Which of 12 crystals that contain magnesium has a density of 8.049 g/cm³, within 0.200 g/cm³? To answer this, PET-OMAD-S calculations in UPET 0.3.1 were run for one candidate at a time.

The table below gives the known mean atomic mass of every candidate.

| candidate | mean atomic mass (u) |
|---|---|
| Mg3Cu2Ag3 (C222) | 65.45 |
| MgTl (CsCl type) | 114.34 |
| MgSiGeSnN4 (Pm) | 37.47 |
| NaMgAs (P4/nmm) | 40.74 |
| Na2Mg2SeC (Pmm2) | 30.93 |
| MgCo6Ge6 (P6/mmm) | 62.59 |
| Mg5Cd (P-62m) | 38.99 |
| LiMg14SbO16 (P4/mmm) | 22.65 |
| CaMg2SbAs (P3m1) | 57.07 |
| Mg2HgSe2S (Cmc2_1) | 73.20 |
| Mg2InB6 (P6/mmm) | 25.37 |
| Mg6SiSn2 (Immm) | 45.70 |

The choice of candidates followed a trend seen in earlier results for crystals that contain magnesium: where the mean atomic mass was higher, the density was mostly higher as well.

The first candidate was Mg2InB6, with a calculated density of 4.183 g/cm³.

Since the value fell short of the target, Mg2HgSe2S was chosen for its higher mean atomic mass of 73.20 u. Its result was 4.722 g/cm³.

Below target, so the search moved to a higher mean atomic mass: MgTl (114.34 u) gave 8.069 g/cm³.

With this result inside the tolerance, the crystal was identified and no further candidates were examined. The search used three runs.